**Locating the strain along [0001] under uniaxial stress that yields a desired band gap for CdZnS2 (P3m1)**

This section locates the strain along [0001] under uniaxial stress at which the calculated band gap of CdZnS2 (P3m1) equals 2.59 eV, within 0.01 eV. All runs use GLLB-SC in GPAW 26.7.0. The structures used here were obtained from an earlier relaxation with PBEsol. Runs can be carried out only at -1, 0, +1 and +2 %, with no intermediate settings.

At 0 %, the initial calculation yields 2.72 eV. This is too high, and one run does not show which direction lowers it. A second run at +1 % gives 2.66 eV.

The last two results, joined by a straight line, meet the target at roughly +2.2 %. At +2 %, the nearest setting, the calculation yields 2.59 eV. This lies within the tolerance, and the search ends after three runs.